At which pressure does the Fermi velocity of MoP (WC type) come to 6.46 ×10⁵ m/s, within 0.01 ×10⁵ m/s? Calculations with AM05 in VASP are used to answer this. Runs can be performed at 0, 2, 4 and 6 GPa, and at no other setting.

A first calculation at 0 GPa gives 6.37 ×10⁵ m/s. The first run used the extreme setting at one end of the available range, and its value was already too low. Only settings on one side of it could therefore raise the value, and the next run used 4 GPa, which gave 6.55 ×10⁵ m/s. The linear estimate from the last two runs is about 2.0 GPa. The run is made at 2 GPa, the nearest available setting, and gives 6.46 ×10⁵ m/s. This meets the target within the tolerance. In total, three runs were needed.